Which of these 10 crystals that contain cobalt has a volume per atom of 15.822 Å³, to within 0.200 Å³? We find out by calculating candidates one after another with PBEsol in the unnamed code.

We already have the mean atomic mass for all candidates, as shown in the table.

```
candidate	structure	mean atomic mass (u)
Co3Cu3Sb2	P4mm	76
Co3Ni3Ru	R3m	65
BaCo2Ge2	I4/mmm	80
NbCoSi2	P4/mmm	52
CoNiPtRu	P4mm	103
Fe3Co3Ni2Pd	P31m	63
LiCo2O4	Imma	27
FeCoRuGe	F-43m	72
CoNiPd4	P4/nmm	91
Sc4CoIr7	C2/m	132
```

For crystals that contain cobalt, earlier results point to a trend: the mean atomic mass and the volume per atom mostly rise together. So a higher mean atomic mass suggests a larger volume per atom, and we pick accordingly. We start with Co3Ni3Ru. Its volume per atom is 10.935 Å³. We fell short, so the next pick has a higher mean atomic mass. That is CoNiPtRu, with 103 u, giving 12.298 Å³. That is too low, so we move to a crystal with a higher mean atomic mass: Sc4CoIr7, at 132 u. It gives 15.928 Å³. That matches the target of 15.822 Å³, and the search ends with this crystal.